Calculations with PBEsol in GPAW are run on 13 crystals of space group Pmm2, one after the other, until one has a mean nearest-neighbour distance of 2.6658 Å within 0.0200 Å.

Known values of the mean atomic mass for all candidates:

| candidate | mean atomic mass (u) |
|---|---|
| LuYZrTa | 134 |
| GaIn3Sb2As2 | 101 |
| TiWSiGe | 83 |
| MnFePdPt | 103 |
| Ti5Nb | 55 |
| Mo2AsP | 74 |
| TaNb3Bi2As2 | 128 |
| Al2In2Sb3P | 85 |
| Al2In2Bi3P | 118 |
| AlIn7As8 | 89 |
| Al4AsP3 | 34 |
| CuAgPdSn | 99 |
| MgHf2Nb | 119 |

In earlier results for crystals of space group Pmm2, mean atomic mass and mean nearest-neighbour distance mostly rise together. We pick candidates with this in mind.

We start with GaIn3Sb2As2, which gives 2.6401 Å. The value is below the target, so we pick a higher mean atomic mass. MnFePdPt has 103 u and gives 2.6638 Å. This is the crystal sought. The search ends after two runs.